This section determines, by PBE calculations in VASP, the share of Li replaced by Na for which the lattice parameter c of LiNbO3 (R-3) is 14.435 Å, within 0.070 Å. Results may be obtained at 0, 25, 50, 75 and 100 %, but not at intermediate or other settings.

A first calculation at 75 % gives a value of 15.500 Å. The result exceeds the target, but one run does not indicate the direction of change. A second run at 100 % gives 15.864 Å.

Drawing a straight line through the two latest results gives about 2 % for the target. The run is made at 0 %, the nearest available setting, and yields 14.425 Å. As this is within the tolerance of the target value, no further runs were made. The search required three runs.